How to tune the band gap of KMgH3 (cubic perovskite) through the pressure

Our goal is a band gap of 3.86 eV for KMgH3 (cubic perovskite), within 0.02 eV, and the setting we can change is the pressure. We find it by running PBEsol calculations in the unnamed plane-wave code. Only the following settings are open to us for calculations: -2, -1, 0, 3, 7, 15, 30, 50, 75 and 100 GPa. Any answer must come from one of these.

Our first calculation is at 0 GPa, and the result is 2.37 eV. The result is lower than we want, but one run cannot tell us the direction to take. We therefore make a second run at -1 GPa, which gives 2.27 eV. A straight line through the last two runs reaches the target at about 14.9 GPa. The nearest setting available is 15 GPa, and it gives 3.35 eV. The last two runs define a straight line, and that line reaches the target near 22.6 GPa. The closest setting on offer is 30 GPa. It gives 3.64 eV. A linear estimate from the last two runs puts the target at about 41.4 GPa. The nearest setting we can use is 50 GPa, which gives 3.72 eV. If we draw a straight line through the last two results, it meets the target at roughly 85.0 GPa. We take the closest available setting, 75 GPa, and get 3.81 eV. If we draw a straight line through the last two results, it meets the target at roughly 88.9 GPa. We take the closest available setting, 100 GPa, and get 3.89 eV. The search stops here with no match. A straight line between the results for 75 GPa and 100 GPa reaches 3.86 eV at about 90.6 GPa, but those two neighbouring settings are the nearest we can use, and neither result is within the tolerance. The closer one is 100 GPa, at 3.89 eV.

The following table gathers the runs we have just walked through, from first to last.

| pressure (GPa) | band gap (eV) |
|---|---|
| 0 | 2.37 |
| -1 | 2.27 |
| 15 | 3.35 |
| 30 | 3.64 |
| 50 | 3.72 |
| 75 | 3.81 |
| 100 | 3.89 |